**Picking a crystal from point defects in crystals that contain oxygen by its change in volume per atom**

This search aims to find which of 10 point defects in crystals that contain oxygen reaches a change in volume per atom of 3.23 %, to within 0.20 %. The calculations use PBEsol in the unnamed code, one crystal after another. The table below gathers the distance to the site's neighbours of each candidate, taken from earlier calculations.

```
candidate  crystal structure                      defect  mean distance to neighbours (Å)
ZnO                 wurtzite  Pd-doped, cell of 36 atoms                           2.1353
GaCuO2                Pna2_1   S-doped, cell of 32 atoms                           2.1904
In2CuO4               spinel  Zn-doped, cell of 28 atoms                           2.1186
ZnGa2O4               spinel   P-doped, cell of 28 atoms                           2.2806
LiLa2FeO6                R-3  Sr-doped, cell of 40 atoms                           2.6565
Ca3SiO5                  R3m  Cl-doped, cell of 27 atoms                           2.5757
Ag2O3                   Fdd2  Pb-doped, cell of 30 atoms                           2.1854
ZnSiO3                  Imm2   P-doped, cell of 50 atoms                           2.2153
NaHO                  P2_1/m                      25% Ba                           2.8181
YVO4                  I4_1/a  Hf-doped, cell of 24 atoms                           1.9631
```

In earlier calculations on point defects in crystals that contain oxygen, a larger distance to the site's neighbours has mostly been accompanied by a larger change in volume per atom, which gives the search a sensible direction.

For P-doped ZnGa2O4, the first crystal tried, the result is 4.85 %.

Being too high, the result points towards a smaller distance to the site's neighbours, so P-doped ZnSiO3 is tried next. Its distance to the site's neighbours is 2.2153 Å, and it yields 3.74 %.

Joining the last two results with a straight line points to a distance to the site's neighbours of about 2.1853 Å. Among those still untried, Pb-doped Ag2O3 (2.1854 Å) is nearest, and its result is 1.60 %.

The value lies below the target. A larger distance to the site's neighbours is needed, and S-doped GaCuO2, with 2.1904 Å, gives 3.23 %.

That is within the tolerance, so this crystal is the one the search was looking for, found after four runs.